So for MnFeGe2 (P2_1), we're looking for the strain along [100] under uniaxial stress where the transverse strain comes out at −0.402 %, within 0.040 %. The runs are PET-OMat-S, done in UPET 0.3.1. The choices are -1.6, -0.8, +0.8 and +1.6 %. Those are the only settings we can run.

The first run is at −1.6 %, and it gives 0.440 %. Right now we are too high. Here is the physics: a crystal that is stretched in one direction usually shrinks across it. That points to +0.8 %. The result is −0.207 %. Put a straight line through those two points. The target sits at roughly +1.52 %. We run +1.6 %, the nearest setting, and get −0.418 %. This one is within the tolerance. So we are finished. It took three runs.

To sum up, here are all the runs in the order we made them.

| strain (%) | transverse strain (%) |
|---|---|
| −1.6 | 0.440 |
| 0.8 | −0.207 |
| 1.6 | −0.418 |